Tuning the mean nearest-neighbour distance of CoCu5Sn2 (Pmm2) through the pressure

Which pressure brings the mean nearest-neighbour distance of CoCu5Sn2 (Pmm2) to 2.571 Å, within 0.002 Å? PET-MAD-S 1.6 calculations in UPET give the answer. We can run at 0, 2.5, 5 and 10 GPa only.

The first run, at 0 GPa, gives 2.582 Å.

The value so far is too high. Since pressure usually brings the atoms closer together, the next run uses 2.5 GPa, which gives 2.571 Å. With this result inside the tolerance, the search is complete.